We searched for the biaxial strain in the (11-20) plane that brought the density of SiGe (P3m1) to 3.76 g/cm³, to within 0.02 g/cm³, using MACE-MPA-0 calculations in MACE. Only a fixed set of settings was available for the simulations: -3, -1.5, 0, +1.5 and +3 %.

Starting at 0 %, the calculation returned 3.84 g/cm³. The value so far was too high. Since stretching a crystal usually lowers its density, the next run used +3 %, which gave 3.68 g/cm³. The last two runs, joined by a straight line, pointed to roughly +1.5 %. At +1.5 %, the closest setting on offer, the result was 3.76 g/cm³. This result fell within the tolerance, so no further runs were needed. In all, the search took three runs.